At which strain along [110] under uniaxial stress does the volume per atom of Ba2TiSnO6 (Fm-3m) reach 13.299 Å³, within 0.010 Å³? Rigid-ion Morse calculations in LAMMPS 22 Jul 2025 answer this. Calculations are available only at the following settings: -4.5, -3, -1.5 and 0 %.

A first run is made at 0 %. It gives 13.400 Å³. It is known that stretching a crystal usually gives it more volume. As the value is too high, the search moves to −3 % and obtains 13.210 Å³. The last two runs, joined by a straight line, meet the target at about −1.6 %. The run at −1.5 %, the nearest available, gives 13.302 Å³. With this value inside the tolerance, the search is complete after three runs.

All runs, in the order performed, are collected in the table below.

\begin{tabular}{lr}
\hline
strain (\%) & volume per atom (Å³) \\
\hline
0 & 13.400 \\
-3 & 13.210 \\
-1.5 & 13.302 \\
\hline
\end{tabular}